We determine the strain along [001] under uniaxial stress at which the volume per atom of BaNiS2 (P4/nmm) reaches 21.643 Å³, within 0.020 Å³, using PBE calculations in VASP. Calculations are available only at -1, 0, +1 and +2 %.

A first run at 0 % returns 21.811 Å³. It is known that stretching a crystal usually gives it more volume. As the result was too high, the search moved to -1 % and obtained 21.649 Å³. With this, the search for 21.643 Å³ is complete after two runs.